### Searching films that contain selenium for a wanted electron affinity

We looked for a crystal among 11 films that contain selenium whose electron affinity is 3.251 eV, within 0.040 eV, calculating one candidate at a time using PBEsol in Quantum ESPRESSO. Earlier calculations give the following values of band gap for the candidates.

```
candidate	crystal structure	film	band gap (eV)
Be3HgSe2S2(11-20)	R3m	3.6 Å	2.63
PbSe(001)	rock salt	6.1 Å	1.13
Sc2GeTe3Se(100)	Imm2	5.7 Å	0.61
Zn3SeS2(11-20)	P3m1	3.9 Å	2.70
InCuSe2(11-20)	R3m	4.1 Å	1.27
Zn2Cd3Se2S3(11-20)	R3m	8.1 Å	1.71
Si3SeO5(110)	–	11 Å, Se at the surface	2.51
Zn5Te4Se(100)	I-4	9.5 Å	1.35
BiSbSe3(100)	Pnma	17.4 Å	0.93
Zn5SeS4(11-20)	R3m	3.8 Å	2.88
Sb4Te5Se(010)	Cm	8.5 Å	0.75
```

The choice is guided by earlier results for films that contain selenium. In these, crystals with a larger band gap mostly have a smaller electron affinity. First in line is BiSbSe3(100). Its electron affinity is 4.333 eV. Above the target, so the search turns to a larger band gap. For Zn5SeS4(11-20), with a band gap of 2.88 eV, the result is 3.187 eV. A straight-line estimate through the last two results lands at a band gap of about 2.77 eV. Since Zn3SeS2(11-20), at 2.70 eV, is closest among the rest, it was run next and gave 3.277 eV. That settles it. This crystal is the one looked for, after three runs in total.